Finding a target density within crystals of space group P-31m

Which of 15 crystals of space group P-31m has a density of 17.163 g/cm³, within 0.500 g/cm³? Candidates are calculated one by one with r2SCAN in the unnamed plane-wave code. Candidates with their known mean atomic mass:

```
candidate  mean atomic mass (u)
BaRu2O6                    48.4
W2C                       126.6
CaRu2O6                    37.6
SrRu2O6                    42.9
ZrW5N6                     91.2
Ag2Pd7                    106.7
CdCu2SnO4                  52.8
Mn2ZnO6                    30.1
V6CN2                      38.4
SrBi2O6                    66.8
Ag2Au7                    177.2
SrAs2O6                    37.1
PbSb2O6                    60.7
Mo2N                       68.6
Nb2C                       65.9
```

In earlier results on crystals of space group P-31m, mean atomic masses and densities mostly rise together: a higher mean atomic mass, a higher density. That guides the choice. The first candidate is ZrW5N6. Its density comes out as 14.620 g/cm³. Too low. A crystal with a higher mean atomic mass comes next: Ag2Pd7, at 106.7 u. It gives 11.519 g/cm³. The result for Ag2Pd7 moved away from the target, against the rule of thumb. Mean atomic mass is not all that counts. To bring the value up, the next candidate has a higher mean atomic mass: Ag2Au7 (177.2 u). It returns 16.834 g/cm³. Done in three runs: this crystal is the one that was looked for.